I looked for a crystal with a density of states at the Fermi level of 0.646 states/eV per atom, within 0.050 states/eV per atom, among 9 crystals that contain vanadium, working through them one at a time with PBEsol in the unnamed plane-wave code. The table below lists the mean nearest-neighbour distance of each candidate, taken from earlier calculations.

| candidate | structure | mean nearest-neighbour distance (Å) |
|---|---|---|
| TiV3O6 | R3 | 1.950 |
| Ba2VAsO6 | Amm2 | 1.949 |
| VPb2AsO6 | P4/mmm | 2.100 |
| VB | rock salt | 2.122 |
| ErVC2 | R-3m | 2.176 |
| NaVSe2 | R-3m | 2.649 |
| VNiAu | Imm2 | 2.572 |
| VNiCu | Imm2 | 2.484 |
| ZrTaNbVC4 | R3m | 2.190 |

Among crystals that contain vanadium, a larger mean nearest-neighbour distance has mostly gone with a higher density of states at the Fermi level in earlier results, which helped decide which candidate to try. My first choice was VPb2AsO6, and its density of states at the Fermi level turned out to be 0.244 states/eV per atom. Being too low, the result pointed to a crystal with a larger mean nearest-neighbour distance. That was ZrTaNbVC4, at 2.190 Å, with a result of 0.423 states/eV per atom. This was too low, which called for a larger mean nearest-neighbour distance. I chose VNiCu at 2.484 Å, and the result was 0.680 states/eV per atom. That matches 0.646 states/eV per atom, so this crystal is the one the search was after.